Screening crystals that contain sodium for a given band gap

We searched 11 crystals that contain sodium for a band gap of 2.99 eV within 0.20 eV, calculating one candidate at a time with mBJ in VASP 6.6.1. These calculations use structures relaxed with PBEsol.

Known values of the mean atomic mass for the candidates:

```
candidate,structure,mean atomic mass (u)
Ba2Na2H3F3,P-4m2,38.1
Na2Sb2TeSe3,Pm,81.8
NaNbO3,R3c,32.8
NaLiMoSnO6,R3,34.1
NaSbTeSe,P3m1,87.8
NaNbS3,R3c,42.4
Na3Sb,P6_3/mmc,47.7
NaYGe2O6,P4/mmm,35.3
RbNaH2O2,Pm,23.7
NaTlH2O2,Pm,43.6
NaLi3O2,Pn-3m,12.6
```

Earlier results for crystals that contain sodium show that those with a higher mean atomic mass mostly have a smaller band gap, which guides the choice. Starting with Na2Sb2TeSe3, the band gap comes out as 1.18 eV. Below the target, hence Na3Sb next, whose mean atomic mass of 47.7 u is lower. Result: 1.66 eV. Too low. Next is NaLiMoSnO6, with the lower mean atomic mass of 34.1 u, giving 2.94 eV. The result is within tolerance, so this is the crystal sought, and the search ends after three runs.